# Using the biaxial strain in the (110) plane to bring the minimum optical phonon frequency of NaSbO2 (P4mm) to a wanted value

Problem: at which biaxial strain in the (110) plane does the minimum optical phonon frequency of NaSbO2 (P4mm) reach 191.0 cm⁻¹, within 0.6 cm⁻¹? We answer this with PBEsol calculations in VASP. Calculations are available only at the following settings: -2, -1, 0, +1 and +2 %.

At -1 %, the first result is 189.2 cm⁻¹. So far the value is below the target. A second point at 0 % gives 187.5 cm⁻¹.

From a linear estimate based on the last two results, the target lies near -2.1 %. At -2 %, the closest setting, the result is 191.0 cm⁻¹. With this result inside the tolerance, the search ends after three runs.